Candidates: 8 crystals that contain boron. The effective electron mass of each is calculated in turn with WC in SIESTA until one reaches 0.332 mₑ within 0.007 mₑ.

For each candidate, band gap is already available from earlier calculations:

| candidate | band gap (eV) |
|---|---|
| BN (wurtzite) | 5.124 |
| Ba2MgB2O6 (R-3m) | 4.756 |
| Ba2ZnB2O6 (R-3m) | 3.731 |
| Al2GaB3N6 (P3m1) | 3.460 |
| B5Sb4As (R3m) | 0.757 |
| B2SbAs (Cm) | 0.658 |
| Ba2CaB2O6 (R-3m) | 4.415 |
| BAs (wurtzite) | 1.253 |

Within crystals that contain boron, earlier results link a larger band gap to a larger effective electron mass in most cases. The selection relies on this.

The search starts with BN, which gives 0.412 mₑ. The last value is too high. Moving to a smaller band gap, the next candidate is Ba2ZnB2O6, with 3.731 eV. It gives 0.456 mₑ. The rule of thumb fails for Ba2ZnB2O6, whose result moved away from the target. The band gap is not the sole influence. Further candidates follow. Since the value exceeds the target, BAs is chosen next for its smaller band gap of 1.253 eV. Result: 0.334 mₑ. This crystal meets the target of 0.332 mₑ within tolerance. The search ends after three runs.